Finding the pressure that gives MgSnN2 (R3m) a chosen minimum optical phonon frequency

The aim here is to find the pressure at which MgSnN2 (R3m) has a minimum optical phonon frequency of 112.1 cm⁻¹, within 0.5 cm⁻¹. The minimum optical phonon frequency was calculated with PBE in VASP. Runs could be performed only at 0, 2.5, 5, 7.5 and 10 GPa.

The first run, at 0 GPa, gives 122.7 cm⁻¹. Because the first run was made at an extreme setting and its value came out too high, the search can move in one direction only. With 5 GPa, the result is 117.0 cm⁻¹. A straight line through the last two runs reaches the target at about 9.3 GPa. The nearest available setting is 10 GPa, which gives 111.9 cm⁻¹. This is within the tolerance, so the search is complete.